Search among crystals that contain zirconium for a target Fermi velocity

Target: Fermi velocity of 3.7 ×10⁵ m/s (tolerance 0.2 ×10⁵ m/s). Candidates: 9 crystals that contain zirconium. Method: WC, Quantum ESPRESSO, one candidate per run. Crystal structures were relaxed with r2SCAN before these calculations.

Mean atomic mass of the candidates, known in advance:

```
candidate,mean atomic mass (u)
ZrTiSi2 (Pmmm),48.8
ZrMoCN (R3m),53.3
ZrTiN2 (R-3m),41.8
ZrTiN2 (P4/mmm),41.8
ZrWC2 (Pmm2),74.8
ZrHf (WC type),134.9
MgZr (R-3m),57.8
BaZrN2 (R-3m),64.1
ZrS (NiAs type),61.6
```

For crystals that contain zirconium, earlier results indicate that the Fermi velocity is mostly lower where the mean atomic mass is higher. Candidates are selected accordingly.

The first candidate is BaZrN2. Its Fermi velocity is 2.8 ×10⁵ m/s. The value is too low. ZrTiSi2, whose mean atomic mass is lower at 48.8 u, is calculated next and gives 4.5 ×10⁵ m/s. A straight line through the last two results puts the target at a mean atomic mass of about 56.0 u. Of the candidates left, MgZr comes nearest, at 57.8 u, and it gives 4.3 ×10⁵ m/s. Above target. A candidate with a higher mean atomic mass is taken: ZrS, mean atomic mass = 61.6 u, giving 3.7 ×10⁵ m/s. The result matches 3.7 ×10⁵ m/s, so this crystal is the one sought. The search ends after four runs.